### Matching a target longitudinal speed of sound within crystals of space group I4mm

This search covers 10 crystals of space group I4mm. It looks for a longitudinal speed of sound of 4.200 km/s, within 0.100 km/s. Each run is a MACE-MPA-0 calculation in MACE 0.3.16 for a single candidate.

The mean nearest-neighbour distance of each candidate is known from earlier calculations. The values are listed below.

| candidate | mean nearest-neighbour distance (Å) |
|---|---|
| Pd4SiGe3 | 2.5394 |
| ZrHfMoN3 | 2.2071 |
| BaPdSiGe2 | 2.7231 |
| Ni4SiGe3 | 2.3877 |
| TaNbVC3 | 2.1315 |
| HfNbPb2O6 | 2.1185 |
| Pt4SiGe3 | 2.4854 |
| Li6PbO5 | 1.9874 |
| Sr4Pd8BiSbAs4P2 | 2.7048 |
| YBiTeO2 | 2.5201 |

The choice of candidates relies on earlier results for crystals of space group I4mm. There, the longitudinal speed of sound mostly falls as the mean nearest-neighbour distance rises. Those with a larger mean nearest-neighbour distance mostly have a lower longitudinal speed of sound.

The first candidate is Li6PbO5. Its longitudinal speed of sound comes out as 5.698 km/s.

The value lies above the target. So the next candidate should have a larger mean nearest-neighbour distance. ZrHfMoN3 is chosen, at 2.2071 Å. Its result is 6.648 km/s.

Against expectation, ZrHfMoN3 moved the result away from the target. The mean nearest-neighbour distance does not explain everything. Since the value is too high, Sr4Pd8BiSbAs4P2 follows. Its mean nearest-neighbour distance of 2.7048 Å is larger. The calculation gives 3.609 km/s.

The target should lie near a mean nearest-neighbour distance of 2.6080 Å, by a straight line through the last two results. Pd4SiGe3 has 2.5394 Å, the nearest value left. The calculation gives 4.165 km/s.

This is the crystal looked for. The search concludes.